**The bulk modulus of crystals of two elements: locating a crystal with a wanted value**

The question is which of 11 crystals of two elements has a bulk modulus of 257 GPa, within 10 GPa. It is answered by calculating the bulk modulus of the candidates one by one, with LDA in the unnamed plane-wave code. From earlier calculations, the volume per atom is already available for every candidate. These values are shown below.

<table>
<tr><th>candidate</th><th>structure</th><th>volume per atom (Å³)</th></tr>
<tr><td>HfOs</td><td>CsCl type</td><td>16.39</td></tr>
<tr><td>NiO2</td><td>R-3m</td><td>10.35</td></tr>
<tr><td>TiAl3</td><td>I4/mmm</td><td>15.15</td></tr>
<tr><td>Zr2Ir</td><td>I4/mcm</td><td>19.19</td></tr>
<tr><td>Nb2O5</td><td>C2/m</td><td>13.56</td></tr>
<tr><td>CsH</td><td>rock salt</td><td>28.40</td></tr>
<tr><td>NbN</td><td>rock salt</td><td>10.33</td></tr>
<tr><td>SiSe2</td><td>Ibam</td><td>25.92</td></tr>
<tr><td>Be2C</td><td>antifluorite</td><td>6.48</td></tr>
<tr><td>ScAs</td><td>rock salt</td><td>19.20</td></tr>
<tr><td>AlIr</td><td>CsCl type</td><td>13.10</td></tr>
</table>

The choice of candidates can be guided by earlier results for crystals of two elements. In those, the bulk modulus was mostly lower when the volume per atom was larger.

The search is started with Nb2O5. Its bulk modulus comes out as 185 GPa.

A smaller volume per atom should bring the value up, so NbN is chosen, with 10.33 Å³. Its result is 350 GPa.

A straight line through the last two results puts the target at a volume per atom of about 12.15 Å³. Of the remaining candidates, AlIr comes nearest, with 13.10 Å³, and gives 260 GPa.

Since the result is close enough to the target, 257 GPa, this crystal is taken as the answer.